## Tuning the mean nearest-neighbour distance of La2CuO4 (I4/mmm) through the strain along [001] under uniaxial stress

Here the task is to find which strain along [001] under uniaxial stress gives La2CuO4 (I4/mmm) a mean nearest-neighbour distance of 2.133 Å, within 0.001 Å, and r2SCAN calculations in VASP do the work. We're limited here, because the only settings available for a run are -1, 0, +1 and +2 %.

The first run is at 0 %, and it comes out at 2.138 Å. The value so far is too high, and since stretching a crystal usually moves its atoms apart, the next setting to try is -1 %, which gives 2.131 Å. Neither neighbouring setting does the job. The result for -1 % and the one for 0 % bracket the target of 2.133 Å, but both are outside the tolerance, so the search stops without a match. The nearer one is -1 %, at 2.131 Å, and interpolating linearly between them puts the target at about -0.7 %.